The question: at which biaxial strain in the (0001) plane does the volume per atom of InAlN2 (P3m1) reach 12.390 Å³, within 0.030 Å³? Calculations with PET-OMAD-S in UPET answer it. Runs are available only at -3, -2, -1 and 0 %.

The first run, at 0 %, gives 12.922 Å³. At this point the value is too high. A known fact helps here: stretching a crystal usually gives it more volume. It points the search toward −2 %. The value for −2 % is 12.571 Å³. The last two runs define a straight line. That line hits the target at roughly −3.0 %. The run at −3 %, the nearest setting, gives 12.390 Å³. This meets the target within the tolerance. The search took three runs.